The density of RuAsP (Pmn2_1) is to be brought to 7.197 g/cm³, within 0.005 g/cm³, by choosing the strain along [001] under uniaxial stress. PBE calculations in VASP 6.6.1 are used. The possible settings are -2.25, -1.5, -0.75 and 0 %. Values between them were not calculated.

The first run, at -2.25 %, gives 7.307 g/cm³. The last result was too high. In general, stretching a crystal usually lowers its density. This led to -1.5 % as the next setting, with a result of 7.272 g/cm³. A linear estimate from the last two runs puts the target near +0.11 %. The closest setting is 0 %, which gives 7.199 g/cm³. The result lies within the tolerance. No further runs were needed.